### Searching crystals of four elements for a target band gap

The aim is to identify one of 12 crystals of four elements with a band gap of 2.636 eV, accurate to 0.200 eV, and PBE0 calculations in VASP 6.6.1 are carried out candidate by candidate. The structures had been optimised beforehand with LDA, a different method from that of the present calculations. For all candidates the mean atomic mass is available in advance, as the following table shows.

| candidate | mean atomic mass (u) |
|---|---|
| HfSn2Pb3O9 (Cmmm) | 79 |
| Ba6SnPbO2 (P4/mmm) | 118 |
| Cd4TeSe2S (Pm) | 96 |
| BaCaHf2O6 (Amm2) | 63 |
| CsPbBr2Cl (P4/mmm) | 107 |
| BaCuTeF (P4/nmm) | 87 |
| Cs2TlBiF6 (Fm-3m) | 79 |
| Cs2RbBiF6 (Fm-3m) | 67 |
| BaSrTi2O6 (Fm-3m) | 42 |
| AlGa2InO6 (R3) | 38 |
| YScGa2N4 (P2/m) | 41 |
| VCd2AsO7 (Cm) | 42 |

For crystals of four elements, earlier results show that the mean atomic mass and the band gap mostly move in opposite directions, with a higher mean atomic mass usually coinciding with a smaller band gap, and the search made use of this.

VCd2AsO7 is taken as the first candidate and yields 5.309 eV. As the result exceeds the target, the search turns to a crystal with a higher mean atomic mass, namely HfSn2Pb3O9 (79 u), and obtains 4.508 eV. Too high a result leads next to CsPbBr2Cl, whose mean atomic mass of 107 u is higher, and the calculation gives 2.768 eV. This crystal is therefore the one that was sought, and the search ended there.